## The strain along [001] under uniaxial stress required for a given band gap of Al3As2P (I-4m2)

For Al3As2P (I-4m2), the strain along [001] under uniaxial stress is sought at which the band gap equals 1.33 eV, within 0.01 eV. Calculations with LDA, carried out in Quantum ESPRESSO, provide the answer. The crystal structures had previously been relaxed with PBE, and these calculations were made on the relaxed structures. Only the settings 0, +1.2, +2.4 and +3.6 % are accessible to calculation.

At +3.6 %, the starting point, the result is 1.24 eV. A value that is too low at the extreme setting used first confines the search to one side. Accordingly, the next run is made at +1.2 % and gives 1.33 eV. This result agrees with the target of 1.33 eV within the tolerance, and the search ends after two runs.